Choosing the biaxial strain in the (111) plane that gives C (diamond) a target in-plane stress

We search for the biaxial strain in the (111) plane that gives C (diamond) an in-plane stress of 9.3 GPa within 2.0 GPa. The in-plane stress is calculated with PET-OMat-S+D3(BJ) in UPET. Only the settings -1.5, -0.75, +0.75 and +1.5 % are available for calculation.

The first run, at +1.5 %, gives 17.2 GPa. The last result was too high. The relevant physical fact is that more stretching needs more tensile stress. Accordingly, -0.75 % was chosen next. This run gave -9.6 GPa. Drawing a straight line through the last two runs gives about +0.84 %. At +0.75 %, the nearest available setting, the result is 8.9 GPa. The deviation from 9.3 GPa is within the tolerance. In total, the search took three runs.